At which biaxial strain in the (010) plane does Ta3WN4 (Imm2) have a mean nearest-neighbour distance of 2.2242 Å, within 0.0020 Å? The calculations below, done with r2SCAN in VASP 6.6.1, answer this. Runs are possible only at -2, -1, 0, +1 and +2 %.

Run one, at +2 %: 2.2296 Å.

The value so far is too high. Since stretching a crystal usually moves its atoms apart, the next run was +1 %, which gave 2.2206 Å.

Between the neighbouring settings +1 % and +2 %, the result crosses 2.2242 Å, but neither one is within the tolerance. So no available setting meets the target. The closest result is 2.2206 Å, from +1 %. Linear interpolation puts 2.2242 Å at about +1.4 %.